**Which biaxial strain in the (001) plane gives the wanted density for LaInO3 (Pnma)**

Target: a density of 7.001 g/cm³ for LaInO3 (Pnma), within 0.020 g/cm³. The setting to vary is the biaxial strain in the (001) plane. All runs use PET-OMAD-S in UPET. Only -1.2, 0, +1.2 and +2.4 % can be used. Other settings are not available for runs.

A first calculation at 0 % gives 7.052 g/cm³.

The value so far is too high. It is known that stretching a crystal usually lowers its density. The next setting is therefore +2.4 %. It gives 6.892 g/cm³.

A linear estimate from the last two runs points to about +0.8 %. The closest setting that can be used is +1.2 %. The result there is 6.966 g/cm³.

No setting meets the target. Its value, 7.001 g/cm³, falls between the results for 0 % and +1.2 %. These two settings are neighbours. Both miss by more than the tolerance. +1.2 % comes closest, with 6.966 g/cm³. Linear interpolation puts the target at about +0.7 %.

All runs are collected below. The order is the order of calculation.

| strain (%) | density (g/cm³) |
|---|---|
| 0 | 7.052 |
| 2.4 | 6.892 |
| 1.2 | 6.966 |